**Screening crystals that contain gallium for a target effective electron mass**

The question is which of 13 crystals that contain gallium has an effective electron mass of 0.06 mₑ, within 0.01 mₑ. The effective electron mass is calculated for one candidate at a time with PBEsol in the unnamed plane-wave code. The following table lists the previously calculated band gap of each candidate.

```
candidate	structure	band gap (eV)
Ga7BN8	Pm	2.18
Ga4Te2Se3S	Cm	1.54
ScAl2GaO6	Cm	3.83
Al4Ga2Sb3As3	Pm	0.39
Ga6SbAs2P3	Pm	0.34
Al2Ga2SnO8	C2/m	2.89
YSc2Ga2InN6	Cm	1.33
Ga6AsN5	P31m	0.98
Sc2Ga2SiO8	C2/m	3.35
SrAlGaS4	P4/nbm	2.45
Li2GaInS4	I-4	2.53
Ga2O3	R-3c	2.70
AgGaS2	P3m1	0.71
```

Since earlier results for crystals that contain gallium show that a larger effective electron mass is mostly found together with a larger band gap, the candidates were chosen accordingly.

The search begins with YSc2Ga2InN6. Its effective electron mass comes out as 0.43 mₑ. This is too high, so a crystal with a smaller band gap is taken next: Ga6SbAs2P3, with a band gap of 0.34 eV. It gives 0.06 mₑ. The search therefore stops here, since this is the crystal that was sought.